For AlP (zinc blende), the share of P replaced by As is varied until the lattice parameter a equals 5.66 Å within 0.01 Å. Each run is a MACE-MPA-0 calculation in MACE 0.3.16. The set of permitted settings is 0, 25, 50, 75 and 100 %. Runs outside this set are not possible.

A first calculation at 50 % returns 5.60 Å.

The value is too low, and the direction of change is not yet known. A second run at 75 % gives 5.66 Å.

The result meets the target of 5.66 Å within tolerance. The search ends after two runs.